To find, among 14 crystals of four elements, the one with a volume per atom of 16.10 Å³, within 0.60 Å³, I calculated the candidates one by one using PBE+D3(BJ) in VASP.

Below is a table of the candidates with their mean atomic mass, known in advance.

| candidate | structure | mean atomic mass (u) |
|---|---|---|
| ReWMo2S8 | P-6m2 | 68.20 |
| W2Mo2Se5S3 | Cm | 87.55 |
| Al2B3As3N8 | Pmm2 | 26.45 |
| Bi4BrCl3O4 | Amm2 | 90.51 |
| GeSnSe2S2 | Cm | 68.90 |
| Pt4TeSe4S3 | P3m1 | 110.00 |
| TiVTe2S2 | P3m1 | 69.69 |
| CdCu2SnO4 | C2 | 52.78 |
| Pt2Sn2SeS7 | P3m1 | 77.58 |
| CuBiNF | P3m1 | 76.38 |
| BiSb3Te4Se2 | R3m | 124.26 |
| AlGaBP3 | P6_3mc | 33.41 |
| Bi5SbTe5Se4 | Cm | 141.37 |
| AlGa2B3Sb6 | P3m1 | 77.45 |

Since earlier results for crystals of four elements show that a higher mean atomic mass mostly comes with a larger volume per atom, I let this guide the choice.

My first choice was BiSb3Te4Se2, and its volume per atom turned out to be 30.18 Å³. To bring the value down, the next candidate needed a lower mean atomic mass, so I took AlGaBP3 (33.41 u), which gave 15.72 Å³. That matches 16.10 Å³, so this crystal is the one the search was after.